### Finding the strain along [010] under uniaxial stress that gives AlCuAgPt (Pmmm) a desired transverse strain

Calculations with optB88-vdW in CP2K are used to determine the strain along [010] under uniaxial stress at which AlCuAgPt (Pmmm) reaches a transverse strain of 0.337 %, allowing a deviation of 0.080 %. Calculations are available only at -1.6, -0.8, +0.8 and +1.6 %, so the answer can be given only in terms of these settings.

The first run, at +0.8 %, gives -0.380 %. It is established that a crystal that is stretched in one direction usually shrinks across it. As the value found up to this point is too low, the search continued at -0.8 %, where the calculation gave 0.380 %.

No further calculation is required, as this result already lies within the tolerance. By interpolation between the runs, a value of exactly 0.337 % corresponds to a setting of about -0.709 %.